To find out which biaxial strain in the (001) plane gives Pd2SiGe (P2_1) an in-plane stress of −1.506 GPa, within 0.200 GPa, we carry out a series of PBEsol calculations in VASP 6.6.1. Calculations are available only at the following settings: -1.6, -0.8, +0.8 and +1.6 %.

A first calculation at −1.6 % yields −1.930 GPa.

With the result too low, we can rely on a simple physical fact: more stretching needs more tensile stress. The setting that this suggests next is −0.8 %, and it gives −0.951 GPa. The two neighbouring settings −1.6 % and −0.8 % bracket the target of −1.506 GPa, and neither comes within the tolerance. The nearer result belongs to −1.6 % and equals −1.930 GPa. Drawing a straight line between the two results suggests that the target would be reached at about −1.25 %.